Finding a crystal with a given elastic constant C13 among crystals of space group P3m1

Among 12 crystals of space group P3m1, we looked for an elastic constant C13 of 189.19 GPa, within 6.00 GPa. The elastic constant C13 was computed with PET-OMAD-S in UPET 0.3.1 for one candidate at a time.

We list below the volume per atom of each candidate. The values come from earlier calculations.

```
candidate	volume per atom (Å³)
MgPb2SeS2	23.8
Ga3InB2Sb6	25.5
Si5GeC4	12.4
MgCdS2	23.6
Zn5CdSe6	23.3
ZrVWC3	10.5
Zn2Cd2SeS3	22.7
ZrNb2Mo3N6	10.4
VWSi2C4	11.1
Si3GeSnC3	13.9
Ga2In3AsN6	13.9
SnPb2C	25.0
```

Among crystals of space group P3m1, a larger volume per atom mostly goes with a lower elastic constant C13, according to earlier results. This trend guided the search.

The first calculation, for Si5GeC4, gives 17.06 GPa. The value is too low. The next candidate, ZrNb2Mo3N6, has a smaller volume per atom of 10.4 Å³ and gives 191.60 GPa. This crystal meets the target of 189.19 GPa, and the search ends.